I look for an electron affinity of 3.512 eV, within 0.040 eV, among 9 films with (11-20) faces. The calculations are done with r2SCAN in the unnamed plane-wave code, one crystal at a time. The crystal structures had been relaxed beforehand with a different method, PBEsol.

I start from the band gap of the candidates, which is known from earlier calculations:

```
candidate           crystal structure             film  band gap (eV)
Zn3CdO4(11-20)                   P3m1            6.6 Å           1.48
Al3Ga2SbAs4(11-20)                R3m            4.1 Å           1.93
GaInAs2(11-20)                    R3m            4.2 Å           1.89
Zn4Se3S(11-20)                    R3m            5.9 Å           2.45
Cd4As2S(11-20)                   P3m1            8.9 Å           1.14
AlAgS2(11-20)                    P3m1           15.7 Å           2.00
GaIn3N4(11-20)                    R3m            6.9 Å           0.93
Al2InAsP2(11-20)                 P3m1            6.0 Å           0.78
SiGeSn2(11-20)                    R3m  8.5 Å, H-capped           0.96
```

Among films with (11-20) faces, a larger band gap has mostly gone with a smaller electron affinity in earlier results, so I let that steer the search.

Starting with SiGeSn2(11-20), I get 3.685 eV. That is too high, so I turn to a crystal with a larger band gap: Cd4As2S(11-20), at 1.14 eV. It gives 4.133 eV. The result for Cd4As2S(11-20) moved away from the target, against the rule of thumb, so the band gap is not all that matters. I carry on with the search. Since the value lies above the target, I choose a crystal with a larger band gap. This is GaInAs2(11-20) (1.89 eV), which gives 3.505 eV. This is near enough to 3.512 eV, and I take this crystal as the one sought.